**Band gap of LuCuSe2 (R-3m) as a function of isotropic strain**

The isotropic strain at which the band gap of LuCuSe2 (R-3m) reaches 1.55 eV, within 0.02 eV, is sought by calculations with r2SCAN in the unnamed plane-wave code. Calculations can be carried out at -0.88, 0, +0.77, +0.96, +1.06 and +3.08 % and at no other settings.

The search is started at +0.77 %, where 1.35 eV is obtained. The value lies below the target. To establish the direction, a further run is made at +0.96 %, which gives 1.36 eV. The direction of the last step was correct, though not sufficient. At +3.08 %, further along, 1.54 eV is obtained. The result is close enough to 1.55 eV, so the search is ended. In total, three runs were made.